In this example we want to find the biaxial strain in the (11-20) plane at which the volume per atom of LaGa2 (P6/mmm) comes to 23.88 Å³, within 0.07 Å³. We answer this with calculations using r2SCAN in VASP 6.6.1. Only -3.6, -2.4, -1.2 and 0 % are available as settings for the runs, and any answer must be chosen from among them.

At −2.4 %, the starting point of the search, the result is 22.98 Å³. With a value that is too low, we can use what physics tells us to pick the next setting. In this case stretching a crystal usually gives it more volume, which points toward 0 %, and that setting gives 23.86 Å³. This is close enough to 23.88 Å³ to count as a match, so no further runs are needed. In total we made two runs.